**Finding the biaxial strain in the (001) plane at which SrLi3AlTe4 (P-43m) reaches a target strain normal to the plane**

We sought the biaxial strain in the (001) plane at which the strain normal to the plane of SrLi3AlTe4 (P-43m) reaches 1.885 %, within 0.200 %, using PET-OMat-S calculations in UPET. Only the settings -2, -1, +1 and +2 % are accessible in the present set of runs.

A first calculation at −1 % results in 0.939 %.

At this stage the result was too low. It is known that a crystal that is stretched in a plane usually gets thinner across it, so −2 % was chosen next, giving 1.894 %. Since this result is within the tolerance, no further runs were needed. In total, the search took two runs.